The question is at which biaxial strain in the (100) plane the band gap of WMoSeS3 (Cm) comes to 0.832 eV to within 0.030 eV. It is answered by calculations with LDA in SIESTA. Geometries were taken from a prior relaxation with PBE+D3(BJ). The available settings are limited to -3, -1.5, 0, +1.5 and +3 %, and each run uses one of these.

At +3 % the first result is 0.202 eV. Since the result at the extreme setting was already too low, the search continues on the one remaining side with 0 %, which gives 0.704 eV. The step went in the right direction but not far enough, so the next run is at −1.5 %, further on. It gives 0.757 eV. The last two runs, joined by a straight line, place the target at about −3.6 %. At −3 %, the nearest setting available, the result is 0.821 eV. That lies within the tolerance, and no further runs are needed.